The pressure needed for a set minimum direct gap of Al2O3 (R-3c)

Runs with BLYP in Quantum ESPRESSO 7.5 are to find the pressure at which the minimum direct gap of Al2O3 (R-3c) is 5.773 eV, within 0.020 eV. Choice of setting is restricted to 0, 2, 4 and 6 GPa.

At 6 GPa the result is 6.087 eV. With the first run at an end of the range and its value too high, only one direction is left. Running 4 GPa gives 5.986 eV. By a linear estimate the target lies at about -0.2 GPa. Next run at 0 GPa, the nearest setting: 5.776 eV. This is within tolerance, and the search ends after three runs.